# Finding the biaxial strain in the (100) plane at which Fe2C (Pnnm) reaches a target net spin moment per atom

We look for the biaxial strain in the (100) plane that brings the net spin moment per atom of Fe2C (Pnnm) to 1.034 μB (tolerance 0.008 μB), using PBEsol in GPAW. Runs are possible only at -1.5, 0, +1.5 and +3 %.

At 0 %, the first result is 1.013 μB.

That is too low. One run does not show which way to go, so a second run follows at −1.5 %. It gives 0.971 μB.

The result moves further from the target, so we switch to the other side and run at +1.5 %. It yields 1.051 μB.

0 % and +1.5 % sit next to each other in the list of settings. Their results enclose 1.034 μB, but each misses it by more than the tolerance. The search stops here with +1.5 % as the closest, at 1.051 μB. A straight line between the two points crosses the target near +0.8 %.